For MoS2 (R3m), the biaxial strain in the (0001) plane giving a minimum direct gap of 2.115 eV, within 0.020 eV, was sought. The runs used G0W0@PBE in VASP 6.6.1. The calculations used structures previously relaxed with PBE+D3(BJ). Runs were available for -1.5, -0.75, 0, +0.75 and +1.5 %, and only for these.

The first run, at 0 %, gave 2.305 eV. The value was above the target. With one run only the direction was unknown, so +1.5 % was tried next, giving 2.107 eV. The result lay within the tolerance of the target, so no further runs were made. Interpolation between the runs put exactly 2.115 eV at about +1.439 %.